Strain normal to the plane of Cu3Sn (Pmmn) as a function of biaxial strain in the (001) plane

This search varies the biaxial strain in the (001) plane for Cu3Sn (Pmmn). The target is a strain normal to the plane of 2.27 %, give or take 0.20 %. The calculations use LDA in VASP 6.6.1. The settings available for runs are -1.5, -0.75, +0.75 and +1.5 %, and no others.

First run: at +1.5 %, the value is -2.07 %. The current value is too low. The next setting follows from physics, because a crystal that is stretched in a plane usually gets thinner across it. We choose -0.75 %. It yields 1.11 %. By a linear estimate, the target lies at about -1.57 %. The next run is at -1.5 %, the nearest available setting. It yields 2.21 %. The tolerance is met, so the search ends. It took three runs in total.